# Matching a target Fermi velocity within crystals of the WC type

The search looks among 16 crystals of the WC type for one with a Fermi velocity of 7.2 ×10⁵ m/s, to within 0.2 ×10⁵ m/s. Candidates are calculated one after the other with SCAN in VASP 6.6.1.

Earlier calculations give the mean nearest-neighbour distance of each candidate, as listed below.

\begin{tabular}{lr}
\hline
candidate & mean nearest-neighbour distance (Å) \\
\hline
RuW & 2.710 \\
MoP & 2.448 \\
CoAg & 2.680 \\
WP & 2.446 \\
TiCu & 2.684 \\
CuRh & 2.615 \\
MoC & 2.192 \\
MoN & 2.178 \\
TiTe & 2.776 \\
TiAl & 2.832 \\
TaC & 2.258 \\
AlP & 2.545 \\
LuTe & 3.026 \\
RhW & 2.711 \\
AgIr & 2.691 \\
CoW & 2.611 \\
\hline
\end{tabular}

Earlier results for crystals of the WC type show that those with a larger mean nearest-neighbour distance mostly have a lower Fermi velocity. This guides the choice of the next candidate.

The first candidate is LuTe, with a Fermi velocity of 3.9 ×10⁵ m/s.

Too low, so RuW is tried next, with a smaller mean nearest-neighbour distance of 2.710 Å. Its result is 5.5 ×10⁵ m/s.

Joining the last two results with a straight line points to a mean nearest-neighbour distance of roughly 2.374 Å. Of those left, WP, at 2.446 Å, is nearest. It gives 7.2 ×10⁵ m/s.

Since the value is within the tolerance, this crystal is the answer, and no further crystals need to be checked.